The question is which of 15 crystals of space group R3m has a mean nearest-neighbour distance of 2.43 Å, to within 0.03 Å. Candidates are calculated one after the other with TPSS in VASP. The mean atomic mass is already known for every candidate. The table below lists it.

```
candidate  mean atomic mass (u)
ZrHf2AsC                    107
HfSiC2                       58
Sc2AlInN4                    36
AlInAs2                      73
GeC                          42
GaInSb2                     107
ZrVCN                        42
Si4GePbN8                    36
BiSb                        165
B2PN                         17
SiGe3                        61
AlBiO3                       57
GaInP2                       62
GaInAs2                      84
GaInN2                       53
```

The choice among candidates rests on a trend seen earlier for crystals of space group R3m. There, a larger mean nearest-neighbour distance mostly accompanies a higher mean atomic mass. For the first candidate, BiSb, the mean nearest-neighbour distance is 3.02 Å. The target lies below this value. The next crystal should have a lower mean atomic mass, and ZrHf2AsC, at 107 u, is chosen. Its result is 2.47 Å. Too high a value calls for a lower mean atomic mass. The candidate GaInAs2, with 84 u, is calculated next and gives 2.52 Å. The result for GaInAs2 moved away from the target, against the rule of thumb. The mean atomic mass is therefore not all that counts. The search goes on. Since the result is too high, a candidate with a lower mean atomic mass is chosen. AlInAs2 has a mean atomic mass of 73 u and gives 2.52 Å. The result is above the target. Moving to a lower mean atomic mass leads to GaInP2, whose mean atomic mass is 62 u. The calculation gives 2.42 Å. This crystal meets the target of 2.43 Å within the tolerance. Five runs were needed in total.